We want to find, among 16 crystals that contain tungsten, one whose formation energy is −0.369 eV/atom to within 0.040 eV/atom. Each candidate is calculated in turn with r2SCAN in the unnamed plane-wave code. The following table gives the mean nearest-neighbour distance of the candidates, as found in earlier calculations.

| candidate | mean nearest-neighbour distance (Å) |
|---|---|
| WSiGe (P4/nmm) | 2.590 |
| WMoSiGe (Pmm2) | 2.528 |
| TaWSi2Ge2 (Cm) | 2.664 |
| NbW2Mo3 (C2/m) | 2.734 |
| Ti3WC4 (I4/mmm) | 2.158 |
| Al5CuWMo (P4/mmm) | 2.661 |
| TiWC2 (P-4m2) | 2.017 |
| Al6CuW (P4/mmm) | 2.705 |
| TiW3 (P4/mmm) | 2.731 |
| BaW2S6 (C2/m) | 2.418 |
| Cr2W3MoN6 (R3) | 2.111 |
| AlWB (Cmcm) | 2.163 |
| HfWO4 (Pmn2_1) | 2.006 |
| W2MoSi6 (C222) | 2.558 |
| WMoC (I-4m2) | 2.080 |
| TaW7 (P-4m2) | 2.609 |

Earlier results for crystals that contain tungsten show that those with a larger mean nearest-neighbour distance mostly have a higher formation energy. This guides the choice of the next candidate.

For Al6CuW, the first candidate, the result is −0.005 eV/atom.

The result is too high. Following the rule of thumb, we pick W2MoSi6, which has a smaller mean nearest-neighbour distance of 2.558 Å, and obtain −0.309 eV/atom.

Joining the two most recent results by a straight line, the target should lie at a mean nearest-neighbour distance of roughly 2.529 Å. We therefore try WMoSiGe (2.528 Å) and obtain −0.013 eV/atom.

Contrary to the rule of thumb, WMoSiGe takes us further from the target. The mean nearest-neighbour distance alone does not decide the outcome. Being above the target, this points to a smaller mean nearest-neighbour distance, so we try AlWB at 2.163 Å. It yields −0.327 eV/atom.

The last two results, taken along a straight line, point to a mean nearest-neighbour distance of about 2.114 Å. Among those left, Cr2W3MoN6 with 2.111 Å is nearest, and it gives −0.356 eV/atom.

It matches the target of −0.369 eV/atom, and the search stops with this crystal.